**Identification of a crystal with a given mean nearest-neighbour distance among crystals that contain niobium**

It was to be determined which of 12 crystals that contain niobium has a mean nearest-neighbour distance of 2.1201 Å within 0.0300 Å. Candidates were calculated one after the other using the unnamed code at the PBEsol level.

For all candidates, the mean atomic mass was known beforehand. The values are given below.

| candidate | structure | mean atomic mass (u) |
|---|---|---|
| Ba3SrNb2O9 | P-3m1 | 55 |
| NbAl2SbO8 | Cm | 33 |
| NbVSi | P3m1 | 57 |
| NbMo2CN2 | I4mm | 54 |
| TiNbAlMo | F-43m | 66 |
| Nb2Mn2O7 | C2/m | 37 |
| BaSrTiNbO6 | F-43m | 46 |
| TaNb3Cr8 | P3m1 | 73 |
| Nb2W3 | I4/mmm | 147 |
| TiNbAl2Ru4 | R-3m | 75 |
| Hf3Nb2C5 | R-3m | 78 |
| Nb2Co2CuAg | Pmna | 79 |

Among crystals that contain niobium, a higher mean atomic mass has mostly been found together with a larger mean nearest-neighbour distance in earlier results. The choice of the next candidate is guided by this.

NbVSi was calculated first, yielding a mean nearest-neighbour distance of 2.4691 Å. A result above the target was obtained, so NbAl2SbO8 was selected, having a lower mean atomic mass of 33 u. The calculation gave 1.8593 Å. A linear estimate from the last two results indicated a mean atomic mass of about 43 u. The nearest remaining candidate, BaSrTiNbO6 (46 u), yielded 2.1536 Å. A linear estimate from the last two results placed the target at a mean atomic mass of about 45 u. The nearest candidate left was Nb2Mn2O7 (37 u), which gave 1.8944 Å. The search was ended without a match. From the results obtained so far and the rule by which the search was guided, the mean atomic mass of the wanted crystal is expected to lie between 37 u and 46 u, but none of the untried candidates falls in that interval. The closest result was obtained for BaSrTiNbO6, with 2.1536 Å.